Using vdW-DF-cx in SIESTA, the transverse speed of sound is calculated for one candidate after another, in order to find which of 13 crystals that contain zinc reaches 2.760 km/s within 0.030 km/s.

The table below lists the mean nearest-neighbour distance of each candidate, as obtained in earlier calculations.

```
candidate          mean nearest-neighbour distance (Å)
MgZn4Se2S3 (R3m)                                 2.390
ZnO (zinc blende)                                1.986
ZnO (wurtzite)                                   1.984
ZnS (P6_3mc)                                     2.327
Zn4Te3Se (P-43m)                                 2.569
Cu2ZnSnS4 (I-42m)                                2.319
ZnO (P4_2/mnm)                                   1.954
Zn4TeSe3 (P-43m)                                 2.510
CaZnTe2 (R-3m)                                   2.977
ZnCuAgSnS4 (I-4)                                 2.353
Zn6Mo (Fm-3m)                                    2.672
ZnAg2SnS4 (I-42m)                                2.420
Zn2NiCu (Pmmm)                                   2.511
```

Among crystals that contain zinc, the transverse speed of sound has in earlier results mostly fallen as the mean nearest-neighbour distance rises, and the search is guided accordingly.

The first crystal calculated is CaZnTe2, with a result of 1.983 km/s.

As the value falls short of the target, the next candidate should have a smaller mean nearest-neighbour distance. This is Cu2ZnSnS4, at 2.319 Å, which gives 2.504 km/s.

The last two results, joined by a straight line, point to a mean nearest-neighbour distance of about 1.996 Å. The nearest candidate left is ZnO (zinc blende) (1.986 Å), which gives 2.763 km/s.

The search is thus complete: this crystal meets the requirement within the tolerance.